This section seeks the thickness of a film with (110) faces for which CaH2 (fluorite) attains an electron affinity of 1.679 eV, allowing a deviation of 0.030 eV. The electron affinity is calculated with HSE06 using VASP 6.6.1. Structural relaxation had been carried out beforehand with PBEsol, and the resulting structures were used without further change. Runs were possible at 5.7, 11.4, 17.1 and 22.8 Å only, and the discussion below is confined to these settings.

As a starting point, the calculation at 5.7 Å gives 1.228 eV.

An extreme setting was chosen for the first run, and the result falls short of the target. Consequently the search is confined to one side of the range. The next run, at 17.1 Å, returns 1.813 eV.

With the target bracketed by the runs at 5.7 Å and 17.1 Å, the next setting, 11.4 Å, is taken from between them. It yields 1.695 eV.

The deviation from the target is within the tolerance. The search is accordingly complete after three runs.

For reference, the following table lists every run in the sequence in which it was performed.

| thickness (Å) | electron affinity (eV) |
|---|---|
| 5.7 | 1.228 |
| 17.1 | 1.813 |
| 11.4 | 1.695 |